Bulk modulus screening of crystals that contain silicon against a target value

This section searches 14 crystals that contain silicon for one with a bulk modulus of 252.9 GPa within 7.0 GPa. Each candidate's bulk modulus is calculated in turn with rigid-ion Morse, using LAMMPS. The candidates and their mean nearest-neighbour distance, as obtained in earlier calculations, are tabulated below.

```
candidate,structure,mean nearest-neighbour distance (Å)
TiZnNi3SiO8,R3m,1.809
SiGeSn2O8,P-4m2,1.706
ZnSi2SnO7,C2,1.678
Mg2SiO4,spinel,1.769
Zr2SiSnO8,Cmm2,1.948
TiSi2GeO8,Immm,1.838
Li4SiO4,Cmcm,1.780
TiSi2SnO8,I-4m2,1.672
SiSn3O8,P2,1.909
SiGe2SnO8,Imm2,1.871
SnSiO4,Cmmm,1.842
ZrSi2SnO8,Cm,1.693
Mg2Si2GeO8,C2/m,1.708
MgZnSiO4,I2_12_12_1,1.714
```

The choice is guided by earlier results for crystals that contain silicon, in which a larger mean nearest-neighbour distance usually accompanies a higher bulk modulus.

The search starts with SiGeSn2O8, which gives 95.1 GPa. The value falls short of the target, so the next candidate should have a larger mean nearest-neighbour distance. SiSn3O8, at 1.909 Å, gives 215.1 GPa. The result lies below the target. The next choice, Zr2SiSnO8, has a larger mean nearest-neighbour distance of 1.948 Å and gives 255.2 GPa. That matches the target of 252.9 GPa to within tolerance, so this crystal is the one sought, found after three runs.